# Which of the crystals of space group Pm-3m has the target longitudinal speed of sound?

Using PET-MAD-S 1.6 in UPET 0.3.1, we go through 10 crystals of space group Pm-3m one by one, looking for a longitudinal speed of sound of 5.35 km/s within 0.20 km/s. Earlier calculations give the mean nearest-neighbour distance of each candidate, listed below.

```
candidate  mean nearest-neighbour distance (Å)
Ca3AsF3                                   2.68
Ca3AsI3                                   3.11
V4N3O                                     2.06
SnPb3SeS3                                 3.00
Ca3AsCl3                                  2.87
Zr3TaC4                                   2.32
CaB6                                      1.86
Y3CdN                                     2.60
Ca3AsBr3                                  2.96
BaB6                                      1.95
```

In earlier results for crystals of space group Pm-3m, the ones whose mean nearest-neighbour distance is larger mostly have a longitudinal speed of sound that is lower, so the mean nearest-neighbour distance is a useful guide here. To start, we calculate V4N3O and get 7.79 km/s. Being too high, this points towards a larger mean nearest-neighbour distance. The candidate Y3CdN, with a mean nearest-neighbour distance of 2.60 Å, gives 5.39 km/s. With that, the crystal we were after is found, after two runs.